# Screening crystals that contain palladium for one particular Debye temperature

Here are 8 crystals that contain palladium. We want one whose Debye temperature comes to 348.49 K, within 8.00 K. Candidates are calculated one after another with MACE-MPA-0 in MACE 0.3.16. Earlier calculations already give the volume per atom of each candidate. The table below lists them.

| candidate | structure | volume per atom (Å³) |
|---|---|---|
| Fe3Pd4Pt | P4/mmm | 14.5 |
| Fe2Co2Pd | R3m | 12.6 |
| Fe2PdRu | P4/mmm | 13.7 |
| Co2NiPd | Cmmm | 12.2 |
| Ag2Hg4Pd3 | Fmm2 | 18.7 |
| LaInPd | P-62m | 24.6 |
| ZrPdSi | P-62m | 16.6 |
| HgPd2Pt | C2/m | 16.7 |

Among crystals that contain palladium, a larger volume per atom usually goes with a lower Debye temperature. The search uses this as a guide.

First up is HgPd2Pt, with a result of 217.16 K. That is too low, so the next candidate should have a smaller volume per atom. The choice is Co2NiPd, whose volume per atom is 12.2 Å³. It gives 475.76 K. A linear estimate from the last two results points to a volume per atom near 14.4 Å³. The closest remaining candidate is Fe3Pd4Pt, with 14.5 Å³. Its result is 350.69 K. That makes this crystal the answer. It took three runs to find it.